Using rev-vdW-DF2 in VASP 6.6.1, we calculate the volume per atom of 10 crystals of space group P6_3/mmc one by one until a value of 13.4 Å³, within 0.5 Å³, is found.

The mean atomic mass of each candidate is already known and is listed in the table below.

```
candidate  mean atomic mass (u)
Se2C                         57
SbF5                         36
SnS2                         61
ScHO2                        19
ZrS2                         52
ScN                          29
Co2Si                        49
V2SbTe2                      96
MoS2                         53
GaMo2C                       68
```

To guide the choice, we rely on earlier results for crystals of space group P6_3/mmc: in these, a higher mean atomic mass is mostly found together with a larger volume per atom.

The search opens with ScHO2, which gives 10.1 Å³. Since the value is too low, we choose SbF5, which has a higher mean atomic mass of 36 u. The calculation yields 16.5 Å³. The linear estimate from the last two results is a mean atomic mass of about 28 u. Among the remaining crystals, ScN, with 29 u, is nearest, and its value is 13.4 Å³. The result agrees with the target within the tolerance, so the search ends with this crystal.